# Finding a wanted shear modulus among crystals that contain tantalum

Which of 10 crystals that contain tantalum has a shear modulus of 22.06 GPa, within 5.00 GPa? The shear modulus is calculated one candidate at a time with PET-OMAD-S in UPET. The table below lists the mean nearest-neighbour distance of each candidate from earlier calculations.

| candidate | mean nearest-neighbour distance (Å) |
|---|---|
| TaB (rock salt) | 2.28 |
| TiTaNb2 (Heusler) | 2.82 |
| Ta2NbP3 (P-6m2) | 2.52 |
| TiTaAg2 (P-6m2) | 2.80 |
| TaNbAl6 (C2/m) | 2.70 |
| TaNb3C4 (Pm-3m) | 2.22 |
| Zr2TaNbN4 (Cm) | 2.20 |
| Ta3Al5 (P4/mmm) | 2.77 |
| TaPdSi (Pnma) | 2.48 |
| Zr3TaC4 (Pm-3m) | 2.30 |

The choice is guided by earlier results for crystals that contain tantalum. In these, the shear modulus is mostly lower where the mean nearest-neighbour distance is larger. A first calculation on Ta2NbP3 gives 108.46 GPa. This is too high. A crystal with a larger mean nearest-neighbour distance is next: TiTaNb2, with 2.82 Å. It gives 19.11 GPa. This crystal matches the target. No further candidates are needed.